Which of these 13 crystals that contain germanium has a band gap of 2.06 eV, give or take 0.20 eV? We work through them one by one with HSE06 runs in VASP. The crystal structures were relaxed beforehand with PBEsol. We already have the mean atomic mass for all candidates, listed here:

| candidate | mean atomic mass (u) |
|---|---|
| Si4Ge (R3m) | 37 |
| Ba2SrCdSiGe4 (Cm) | 88 |
| Ti2GePbO6 (P4/mmm) | 47 |
| GeO2 (P3_121) | 35 |
| CsGeCl3 (R3m) | 62 |
| HgGeSe (P2_1/m) | 117 |
| Ge2Sn2TeSeS2 (P1) | 82 |
| ZnCu2GeSe4 (I-42m) | 73 |
| SiGe2SnO8 (Pm) | 35 |
| CdCuAgGeSe4 (I-4) | 84 |
| Cr12CdHgGe2 (Fm-3) | 68 |
| BaGeCO (P3m1) | 59 |
| HfSiGeO6 (P1) | 42 |

For crystals that contain germanium, past results show mean atomic mass and band gap mostly moving in opposite directions: a higher mean atomic mass, a smaller band gap. That steers the search.

We started with GeO2. Its band gap comes out at 5.35 eV.

Too high, so we chose ZnCu2GeSe4, with a higher mean atomic mass of 73 u. It gives 0.83 eV.

Linear estimate: a mean atomic mass of about 63 u. The nearest remaining candidate is CsGeCl3 at 62 u, which gives 2.05 eV.

That matches 2.06 eV within the tolerance, so this is our crystal.